## Share of Se replaced by S as a control on the lattice parameter a of CdSe (zinc blende)

The study seeks the share of Se replaced by S at which CdSe (zinc blende) has a lattice parameter a of 5.96 Å, within 0.01 Å. We run PBEsol in VASP 6.6.1 to find it. Runs are available at 0, 25, 50, 75 and 100 % and at no other setting.

A first calculation at 75 % gives 5.90 Å. Since the value falls short of the target and one run gives no direction, we add a run at 25 %. It returns 6.03 Å. A straight line through the last two runs reaches the target at about 52 %. The nearest available setting, 50 %, gives 5.96 Å. The result lies within the tolerance, which ends the search after three runs.